Runs with PBEsol in GPAW determine at which pressure the lattice parameter a of BeS (zinc blende) equals 4.85 Å, within 0.01 Å. Our setup supports runs at 0, 3, 6 and 9 GPa only.

The search begins at 6 GPa, with a result of 4.76 Å. The value so far is too low. Since pressure usually shortens the lattice parameters, the search moves to 3 GPa, which gives 4.80 Å. From a linear estimate on the last two points, the target lies at about −0.7 GPa. The run at the nearest setting, 0 GPa, gives 4.85 Å. With the result inside the tolerance around the target of 4.85 Å, the search finishes after three runs.